A longitudinal speed of sound of 2.514 km/s, within 0.100 km/s, is looked for among 12 crystals that contain tantalum. Candidates are calculated singly with PET-OMat-S in UPET.

From earlier calculations, the following values of volume per atom are available for the candidates:

| candidate | structure | volume per atom (Å³) |
|---|---|---|
| K3TaBi2O9 | P4/mmm | 14.8 |
| LiTaO3 | cubic perovskite | 12.4 |
| TaSi2C3 | I-4m2 | 11.7 |
| HfTa2WSi4 | Pm | 15.5 |
| Li2TaAsO6 | R3 | 9.8 |
| TaNbTe8 | P422 | 30.0 |
| TaCrN2 | Pmm2 | 9.6 |
| TaPt2Si3 | Pmc2_1 | 15.6 |
| TiTaC2 | P4/mmm | 10.7 |
| Zr2TiTaN4 | P4/mmm | 11.2 |
| TiTaN2 | P-3m1 | 10.5 |
| ZrTaNb2Si8 | C222 | 15.2 |

For crystals that contain tantalum, earlier results indicate that the longitudinal speed of sound is mostly lower when the volume per atom is larger. This trend was applied when selecting candidates.

The first candidate is HfTa2WSi4, for which 5.384 km/s is obtained.

Too high a value is found, so the search moves to a larger volume per atom. For TaNbTe8, with 30.0 Å³, 2.465 km/s is obtained.

This crystal matches the target of 2.514 km/s within the tolerance and is taken as the result of the search.